Lattice parameter a of ZrTi3Si4 (Pm) as a function of pressure

Aim: to find the pressure at which the lattice parameter a of ZrTi3Si4 (Pm) reaches 5.0755 Å, within 0.0040 Å. Method: PET-OMat-S calculations in UPET 0.3.1. Only the settings 0, 2, 4 and 8 GPa are available for the calculations.

First setting: 4 GPa. Result: 5.0580 Å. The current result is too low. It is known that pressure usually shortens the lattice parameters, so the search moves to 0 GPa, where the value is 5.0992 Å. A straight line through the last two runs reaches the target at about 2.3 GPa. The nearest available setting is 2 GPa, which gives 5.0781 Å. This meets the target of 5.0755 Å within the tolerance, and the search stops here.